We search 15 bismuth-doped crystals for one with a substitution energy of 3.085 eV, give or take 0.200 eV, running PBEsol in GPAW 26.7.0 for one candidate at a time. Below, the table gives each candidate with its distance to the site's neighbours from earlier calculations.

| candidate | crystal structure | defect | mean distance to neighbours (Å) |
|---|---|---|---|
| Zn3SeS2 | P3m1 | Bi-doped, cell of 24 atoms | 2.59 |
| Si4SnC5 | P3m1 | Bi-doped, cell of 40 atoms | 2.21 |
| CdS | rock salt | Bi-doped, cell of 32 atoms | 2.87 |
| Cd3Hg2Te3Se2 | R3m | Bi-doped, cell of 30 atoms | 2.80 |
| Nb2AsC | P6_3/mmc | Bi-doped, cell of 32 atoms | 2.80 |
| SnPbTeS | R3m | Bi-doped, cell of 28 atoms | 3.01 |
| CdAs2 | I4_122 | Bi-doped, cell of 24 atoms | 2.82 |
| Si5Ge | C2/m | Bi-doped, cell of 36 atoms | 2.65 |
| TaNbC2 | P-6m2 | Bi-doped, cell of 32 atoms | 2.31 |
| Ta2NbWC4 | P3m1 | Bi-doped, cell of 32 atoms | 2.39 |
| Mn3TeSe2 | P-3m1 | Bi-doped, cell of 36 atoms | 2.87 |
| SnPb3Te4 | R3m | Bi-doped, cell of 32 atoms | 3.21 |
| AuSb2 | Pa-3 | Bi-doped, cell of 24 atoms | 2.87 |
| Si4Ge5Sn | Cm | Bi-doped, cell of 30 atoms | 2.73 |
| Ge4SnTe4Se | Cm | Bi-doped, cell of 30 atoms | 2.93 |

The choice follows a trend from earlier results: in bismuth-doped crystals, the distance to the site's neighbours and substitution energy mostly move in opposite directions, so a larger distance to the site's neighbours points to a lower substitution energy. We begin the search at Bi-doped Ta2NbWC4, which yields 7.804 eV. We need a lower value and turn to Bi-doped SnPbTeS, with a larger distance to the site's neighbours of 3.01 Å. It returns 0.720 eV. The result lies below the target. Next is Bi-doped Si4Ge5Sn, whose distance to the site's neighbours is smaller (2.73 Å), and it yields 1.094 eV. Below target, so a smaller distance to the site's neighbours is next: Bi-doped Zn3SeS2 (2.59 Å) gives 2.894 eV. That settles it. This crystal is the one sought, found after four runs.